A crystal with a minimum direct gap of 2.286 eV, within 0.100 eV, was searched for among 14 crystals that contain caesium. To this end, the minimum direct gap was computed with GPAW 26.7.0, using r2SCAN, for one candidate at a time.

Values of the mean atomic mass, available for all candidates beforehand, are collected below.

\begin{tabular}{lr}
\hline
candidate & mean atomic mass (u) \\
\hline
Cs2SnAs2 (Ibam) & 106.87 \\
CsSnCl3 (cubic perovskite) & 71.59 \\
Cs2CdSe2O6 (R-3m) & 57.47 \\
CsBr (rock salt) & 106.41 \\
CsLiS (P6\_3/mmc) & 57.30 \\
Cs2LiInCl6 (R-3m) & 60.03 \\
CsPbBr3 (cubic perovskite) & 115.96 \\
CsCN (Amm2) & 52.98 \\
CsPbI3 (P4/mbm) & 144.16 \\
Cs2O (Pnnm) & 93.94 \\
Cs6Se2ICl (P-6m2) & 111.78 \\
Cs3ScCl6 (Fm-3m) & 65.64 \\
Cs2SnPbF6 (P4/mmm) & 70.57 \\
CsCu2Cl3 (Cmcm) & 61.06 \\
\hline
\end{tabular}

For crystals that contain caesium, earlier results indicate that the minimum direct gap is mostly smaller when the mean atomic mass is higher. This relation was applied in selecting the candidates.

The first candidate was Cs6Se2ICl, for which a minimum direct gap of 2.158 eV was obtained. This result is too low, so a crystal with a lower mean atomic mass was chosen next: Cs2SnAs2, whose mean atomic mass is 106.87 u. It gave 1.544 eV. The result for Cs2SnAs2 moved away from the target, contrary to the rule of thumb, which indicates that the mean atomic mass is not the only factor. The search was nevertheless continued. A crystal with a lower mean atomic mass was required, since the result was too low. For Cs2O, with 93.94 u, the calculation yielded 1.567 eV. Since the value fell short of the target, Cs2SnPbF6, with a lower mean atomic mass of 70.57 u, was calculated next, yielding 2.195 eV. This crystal matches the target of 2.286 eV within the tolerance and was accordingly taken as the result of the search.